**The biaxial strain in the (0001) plane required for a given mean nearest-neighbour distance of ZrSnTeS3 (P3m1)**

The mean nearest-neighbour distance of ZrSnTeS3 (P3m1) depends on the biaxial strain in the (0001) plane. The setting at which it reaches 2.621 Å, within 0.001 Å, is located here by calculations with LDA in SIESTA 5.4.2. Only the settings -1.5, -1, -0.5 and 0 % are accessible to calculation.

At 0 %, the starting point, the result is 2.624 Å.

The next run uses -0.5 % and gives 2.621 Å. This setting was chosen because the value so far was too high, and stretching a crystal usually moves its atoms apart. This result agrees with the target of 2.621 Å within the tolerance, and the search ends after two runs.